The lattice parameter a of Mo2TeS3 (single layer) is to be brought to 3.2425 Å, within 0.0070 Å, by adjusting the share of S replaced by Se. All runs use PBEsol in Quantum ESPRESSO 7.5. The admissible settings are limited to 0, 33.3, 66.7 and 100 %.

Starting at 0 %, the value obtained is 3.2276 Å.

An extreme setting was used for the first run, and the resulting value fell short of the target. The remaining settings all lie on one side of it. Of these, 33.3 % came next and gave 3.2603 Å. The search ends without a suitable setting. Settings 0 % and 33.3 % are adjacent and bracket the target of 3.2425 Å, but both results fall outside the tolerance. Of the two, 0 % comes closest, at 3.2276 Å. A straight line between them would meet the target near 15 %.